We have 15 crystals that contain vanadium. We want one with a formation energy of -0.5097 eV/atom, give or take 0.0900 eV/atom. Each candidate is calculated separately with PBE in VASP.

We already know the mean nearest-neighbour distance for every candidate from earlier calculations. Here they are.

| candidate | structure | mean nearest-neighbour distance (Å) |
|---|---|---|
| ScVPb2O6 | P4/mmm | 2.10 |
| HfVGe2 | R-3m | 2.58 |
| VCr3Si4 | R3 | 2.33 |
| Li2VSe2 | P-4m2 | 2.56 |
| Ta2VC3 | Immm | 2.18 |
| TiV2C3 | P-3m1 | 2.10 |
| SrV2C2 | P4mm | 2.12 |
| V2O3 | R-3m | 1.78 |
| TiNbV2O8 | Pmmm | 1.97 |
| TaVN2 | Pmm2 | 2.15 |
| Na2VF6 | C2/m | 1.95 |
| TaVMoSi6 | P2 | 2.52 |
| VCoNiSi6 | I4mm | 2.34 |
| VNiSi | half-Heusler | 2.37 |
| TaV2WCN3 | P3m1 | 2.13 |

Earlier results for crystals that contain vanadium show a trend. Those with a larger mean nearest-neighbour distance mostly have a higher formation energy. We use this to guide our choice. Our first choice is VCoNiSi6. For it we obtain -0.3228 eV/atom. The value lies above the target. The next candidate should have a smaller mean nearest-neighbour distance. VCr3Si4 has 2.33 Å, and it gives -0.3263 eV/atom. The target is lower than this. We move to a crystal with a smaller mean nearest-neighbour distance. That is TaVN2, at 2.15 Å. The result is -1.1157 eV/atom. This falls short of the target. Next we look for a larger mean nearest-neighbour distance. We take Ta2VC3, whose mean nearest-neighbour distance is 2.18 Å. It yields -0.5652 eV/atom. This crystal fits. The search is over.